The target is a mean nearest-neighbour distance of 1.9684 Å for GaInO3 (I4/mcm), within 0.0010 Å. The corresponding pressure is located by a sequence of PBEsol calculations in VASP. The set of settings at which runs are possible is limited to 0, 2.5, 5 and 7.5 GPa.

A first calculation at 0 GPa gives 1.9891 Å. The current value is too high. It is known that pressure usually brings the atoms closer together. The search therefore moves to 2.5 GPa, which yields 1.9819 Å. The straight line through the two most recent results meets the target at roughly 7.2 GPa. At 7.5 GPa, the nearest setting that can be used, the calculation gives 1.9687 Å. This value meets the target of 1.9684 Å within the tolerance, and no further run is needed.